# Finding a crystal with a chosen formation energy among crystals that contain beryllium

In this example we had 11 crystals that contain beryllium and wanted to find one with a formation energy of -0.57 eV/atom, within 0.10 eV/atom. We calculated the formation energy with r2SCAN in VASP 6.6.1, one candidate at a time. The mean nearest-neighbour distance of each candidate was already known from earlier calculations. We listed these values in the table below.

\begin{tabular}{lr}
\hline
candidate & mean nearest-neighbour distance (Å) \\
\hline
BeAu (CsCl type) & 2.5507 \\
KBe2BO3F2 (R-3c) & 1.5904 \\
Be3HgSe2S2 (Pmm2) & 2.2233 \\
BeTe (rock salt) & 2.6846 \\
ZnBe5Cd3Hg3S12 (P31m) & 2.2695 \\
BeWO4 (F-43m) & 1.6420 \\
Zn2BeSeS2 (P3m1) & 2.2418 \\
NaBeAs (P6\_3/mmc) & 2.5077 \\
Be2Pd3 (I4/mmm) & 2.3876 \\
BeCd5Se3S3 (P3m1) & 2.4818 \\
BeCd2SeS2 (P3m1) & 2.3460 \\
\hline
\end{tabular}

Our choice was guided by earlier results for crystals that contain beryllium. In those, a larger mean nearest-neighbour distance had mostly come with a higher formation energy.

1. We started with BeAu. Its formation energy was -0.11 eV/atom.
2. The last value was too high, so we looked for a smaller mean nearest-neighbour distance. With 2.3876 Å, Be2Pd3 fit, and it gave -0.56 eV/atom.

This was the crystal we had been looking for, so the search stopped here.